Finding the biaxial strain in the (001) plane that gives GaIn3SbAs3 (Pm) a target volume per atom

This workflow looks for the biaxial strain in the (001) plane that brings the volume per atom of GaIn3SbAs3 (Pm) to 28.900 Å³, with a tolerance of 0.040 Å³. The calculations use PBE in VASP. Runs are available only at the following settings: -2.25, -1.5, -0.75 and 0 %.

A first run is made at 0 %. It gives 29.741 Å³. The next setting follows from the fact that stretching a crystal usually gives it more volume. Since the value so far is too high, the run is made at -0.75 %, and the result is 29.449 Å³.

A linear estimate from the last two results places the target near -2.16 %. The next run is therefore at -2.25 %, the closest setting available, and it gives 28.880 Å³. This result is within the tolerance, so the search ends here.